At which biaxial strain in the (001) plane does the density of Si2GeO6 (C222) reach 2.906 g/cm³, within 0.004 g/cm³? r2SCAN calculations in VASP answer this. The available settings are -2, -1, 0, +1 and +2 %, and no others.

We start at 0 % and obtain 2.856 g/cm³. The current result is too low. Because stretching a crystal usually lowers its density, the step goes to -1 %. It gives 2.879 g/cm³. A straight line through the last two results points to roughly -2.2 %. We take -2 %, the nearest setting available, and get 2.904 g/cm³. The result is close enough to 2.906 g/cm³, and the search ends here.